At what biaxial strain in the (0001) plane would the volume per atom of Ta2C (CdI2 type) reach 13.549 Å³, within 0.050 Å³? Calculations with RPBE in VASP 6.6.1 were used to find out. Only a fixed set of settings was available for the simulations: -3.6, -2.4, -1.2 and 0 %.

Starting at 0 %, the calculation returned 14.164 Å³. With the current value too high, the search drew on a basic fact: stretching a crystal usually gives it more volume. Following it, the next run was made at -1.2 % and gave 13.921 Å³.

Drawing a straight line through the two latest results suggested about -3.0 %. The nearest setting, -3.6 %, gave 13.441 Å³. With the target somewhere between -3.6 % and -1.2 %, a run at -2.4 % followed. The result was 13.681 Å³. In the end the target of 13.549 Å³ was bracketed but not met. The results for the neighbouring settings -3.6 % and -2.4 % both fell outside the tolerance, with -3.6 % nearer at 13.441 Å³. Joining them with a straight line gave an estimate of about -3.1 % for the point where the target would be reached.

For reference, the runs appear below in the sequence in which they were performed.

```
strain (%)  volume per atom (Å³)
0                         14.164
-1.2                      13.921
-3.6                      13.441
-2.4                      13.681
```